The aim is to find, among 11 crystals that contain silicon, a crystal with a band gap of 1.16 eV, to within 0.10 eV. Each candidate is calculated in turn with PBE in CP2K.

The table below lists the formation energy of every candidate, taken from earlier calculations.

| candidate | structure | formation energy (eV/atom) |
|---|---|---|
| TaSi4Ge5 | Cm | 0.300 |
| Si6PbC7 | I-4m2 | 0.073 |
| Si7GeSn2C2 | Cm | 0.455 |
| Pd2Si | antifluorite | -0.584 |
| HfSiC2 | R3m | -0.089 |
| La2Si2O7 | Fd-3m | -2.761 |
| Ti5SiN8 | I-4 | -1.241 |
| Si5Ge3 | P1 | 0.187 |
| VW2Si6 | Fmmm | -0.330 |
| SiGe2SnO8 | P3 | -1.643 |
| GeSiC2 | P-4m2 | 0.110 |

For crystals that contain silicon, earlier results show formation energy and band gap mostly moving in opposite directions: a higher formation energy usually means a smaller band gap. I pick candidates accordingly.

1. The search begins with Si7GeSn2C2, with a band gap of 0.00 eV.
2. Since the value falls short, I move to a lower formation energy and choose Pd2Si (-0.584 eV/atom). The result is 0.00 eV.
3. Too low. I pick Ti5SiN8, with a lower formation energy of -1.241 eV/atom, and get 1.10 eV.

This crystal fits the requirement. Search complete.